### Finding a crystal with a target minimum direct gap among crystals of space group P3m1

We look for a crystal among 14 crystals of space group P3m1 with a minimum direct gap of 1.398 eV, to within 0.100 eV. Each candidate is calculated separately, using HSE03 in the unnamed plane-wave code. All structures were first relaxed with PBEsol and then used as they were.

The following table gives the known mean atomic mass of each candidate.

| candidate | mean atomic mass (u) |
|---|---|
| MgZnHgO3 | 56.38 |
| Al2GaSb3 | 81.49 |
| AlIn2As3 | 80.23 |
| MgCd7O8 | 58.70 |
| ScAl2InN4 | 33.72 |
| Cu2IBr | 83.47 |
| ScAlGaN3 | 30.61 |
| AlGa5SbAs5 | 72.66 |
| Mg4TeSe2S | 51.85 |
| Mg3Zn2HgO6 | 41.69 |
| Pb4TeSe2S | 143.30 |
| Y4AlGaAs6 | 75.16 |
| Al4GaB7N12 | 17.56 |
| ZnCdO2 | 52.45 |

The search is guided by a trend seen in earlier results for crystals of space group P3m1. Those with a higher mean atomic mass mostly have a smaller minimum direct gap. We start with MgZnHgO3, which gives 0.797 eV. The target lies above this result, so the search continues with Mg3Zn2HgO6, which has a lower mean atomic mass of 41.69 u. It yields 1.061 eV. A linear estimate based on the last two results points to a mean atomic mass of about 22.94 u. The nearest candidate still available is Al4GaB7N12, with 17.56 u. It gives 3.830 eV. Fitting a straight line to the last two results places the target at a mean atomic mass of about 38.75 u. ScAl2InN4, at 33.72 u, is the closest of those left, and its result is 2.486 eV. For a target of 1.398 eV, the results so far and the search rule place the required mean atomic mass between 33.72 u and 41.69 u. None of the candidates not yet tried has a mean atomic mass in that window, so the search ends without a match after four runs. The best result was 1.061 eV, found for Mg3Zn2HgO6.